# Finding a crystal with a wanted maximum zone-centre phonon frequency without LO shift among crystals of space group Cmmm

A maximum zone-centre phonon frequency without LO shift of 322.8 cm⁻¹, within 20.0 cm⁻¹, is wanted from one of 12 crystals of space group Cmmm. Calculations with PET-OMat-S in UPET test the candidates one after another.

We already have the mean atomic mass for all candidates. The table lists it.

| candidate | mean atomic mass (u) |
|---|---|
| VNCl | 33.47 |
| TiNbAl6 | 37.83 |
| MnCr5 | 52.49 |
| HfTi2Si3 | 59.75 |
| In3Ni2Pd | 94.71 |
| Fe9Pt2Ge | 80.45 |
| Ir3RuO8 | 67.14 |
| WMo | 139.90 |
| TaZn2 | 103.90 |
| MnPt7 | 177.56 |
| HfMo2N | 96.10 |
| Ba2Pd5Pt5 | 148.51 |

A guide for crystals of space group Cmmm: when the mean atomic mass is higher, the maximum zone-centre phonon frequency without LO shift is mostly lower. Earlier results show this.

1. The first candidate is TiNbAl6. Its maximum zone-centre phonon frequency without LO shift comes out as 373.4 cm⁻¹.
2. That is too high. So we take a crystal with a higher mean atomic mass: MnCr5, at 52.49 u. It gives 314.0 cm⁻¹.

This crystal fits. No further candidate is needed.